Search of crystals of three elements by density

The candidates are 9 crystals of three elements. The goal is a density of 4.892 g/cm³, within 0.200 g/cm³. We calculate the density of one candidate after another, with PBEsol in VASP.

The candidates and their known mean atomic mass are listed here.

<table>
<tr><th>candidate</th><th>structure</th><th>mean atomic mass (u)</th></tr>
<tr><td>VSeO</td><td>Cmmm</td><td>48.64</td></tr>
<tr><td>In4AsN3</td><td>Pm-3m</td><td>72.03</td></tr>
<tr><td>Fe3Ni2Rh</td><td>P3m1</td><td>64.64</td></tr>
<tr><td>NaLiTe</td><td>Pnma</td><td>52.51</td></tr>
<tr><td>Zr2AlC</td><td>P6_3/mmc</td><td>55.36</td></tr>
<tr><td>MgCd4O5</td><td>I-4</td><td>55.39</td></tr>
<tr><td>Nb12Bi3Sb</td><td>Fm-3</td><td>116.47</td></tr>
<tr><td>Zr3MoSi2</td><td>Fmm2</td><td>70.97</td></tr>
<tr><td>GaB2N3</td><td>P3m1</td><td>22.23</td></tr>
</table>

Earlier results for crystals of three elements show that a higher mean atomic mass mostly goes with a higher density. We use this to choose. Zr3MoSi2 is calculated first. Its density is 6.759 g/cm³. The value is too high. A lower mean atomic mass should help, so we try VSeO (48.64 u). It gives 5.795 g/cm³. The last two results give a straight line. The target lies at a mean atomic mass of about 27.72 u. Of the candidates left, GaB2N3 is closest (22.23 u). It gives 4.855 g/cm³. This crystal fits. The search stops here.